Goal: find, among 14 crystals that contain arsenic, a crystal whose band gap is 1.55 eV give or take 0.10 eV. Method: HSE06, code: VASP 6.6.1, one crystal per run. We did not relax the structures again here. They come from an earlier relaxation with r2SCAN.

Below is the mean atomic mass of each candidate, known before the search starts.

```
candidate	mean atomic mass (u)
In7Sb2As5 (R3m)	101.6
Mg4AsBr4Cl (P-6)	52.7
Nb2AsP (Cm)	72.9
MgGeAs2 (P3m1)	61.7
Al4GaAsP4 (R3m)	37.6
AlInSbAs (P3m1)	84.6
Al5Sb3As2 (Imm2)	65.0
AlGaInAs3 (P6_3mc)	72.7
Al4As3P (Cm)	45.5
In6As5N (P31m)	89.8
Al3InAs4 (P-43m)	61.9
In2AsP (Imm2)	83.9
AlGaAsP (R3m)	50.7
In3AsP2 (Pmm2)	80.2
```

For crystals that contain arsenic, earlier results show a band gap that is mostly smaller where the mean atomic mass is higher. We let this guide which candidate to try.

1. We begin with In2AsP and obtain 0.00 eV.
2. The result is below the target. We move to a lower mean atomic mass and pick Mg4AsBr4Cl (52.7 u), which gives 2.84 eV.
3. Fitting a straight line to the last two results gives an estimated mean atomic mass of 66.9 u. Al5Sb3As2, at 65.0 u, is the best match left. It yields 1.58 eV.

With 1.58 eV, Al5Sb3As2 meets the target of 1.55 eV, so we stop here after three runs.